The target is a volume per atom of 23.00 Å³ for VInP2Br2 (P-6m2), within 0.04 Å³, and the variable to adjust is the biaxial strain in the (0001) plane. Each run was a calculation with PBE+D3(BJ) in VASP 6.6.1. Only a fixed set of settings was available for the calculations, namely -1, -0.5, 0, +0.5 and +1 %, so the answer has to be one of these.

The search began with a run at 0 %, giving 22.81 Å³.

It is known that stretching a crystal usually gives it more volume. As the result up to this point was too low, this pointed towards +0.5 %, which gave 23.01 Å³.

Since this is within the tolerance, the search stopped at this point, having taken two runs.